Picking out one of the crystals that contain lutetium by its minimum direct gap

Among 11 crystals that contain lutetium, we look for one with a minimum direct gap of 0.923 eV, within 0.070 eV. We calculate candidates one by one with PBEsol in CP2K. Earlier calculations give the volume per atom of each candidate:

```
candidate   structure  volume per atom (Å³)
LaLuAl2O6         R32                 10.49
Lu4HfSe4O4       C2/m                 18.32
LuTlSe2          R-3m                 27.21
LuAl2BiO6      P4/mmm                 10.34
LuBi2IO4       P4/mmm                 18.29
LuScV2O8        I-4m2                 12.18
La2LuAlO6      P4/mmm                 12.92
Lu4ZrSe4O4       C2/m                 18.45
LuBi2ClO4      P4/mmm                 16.59
LuBi2BrO4      P4/mmm                 17.27
LuYV2O8           I-4                 11.45
```

The choice follows a trend seen in earlier results for crystals that contain lutetium. Those with a larger volume per atom mostly have a smaller minimum direct gap. For LuBi2IO4, our first candidate, the minimum direct gap is 1.562 eV. That is too high, so we turn to a crystal with a larger volume per atom: Lu4ZrSe4O4, with 18.45 Å³. It gives 0.629 eV. The result falls short, so we pick Lu4HfSe4O4, whose volume per atom is smaller at 18.32 Å³. We obtain 0.970 eV. With 0.970 eV, Lu4HfSe4O4 lies within the tolerance, and we stop.